The goal is the pressure that brings the change in volume per atom of Co2NiPtSi4 (Pm) to −2.41 %, with a tolerance of 0.10 %. The runs use PET-OMat-S in UPET. The available runs cover 1.5, 3, 4.5 and 6 GPa and no other settings.

The first run, at 1.5 GPa, gives −0.83 %.
Because the first run already sits at an extreme setting and its value is too high, the search can only move in one direction. The next run takes 3 GPa and yields −1.63 %.
A straight line through the two latest results meets the target near 4.5 GPa, so the next run uses 4.5 GPa and returns −2.39 %.
This value falls within the tolerance, and the search concludes.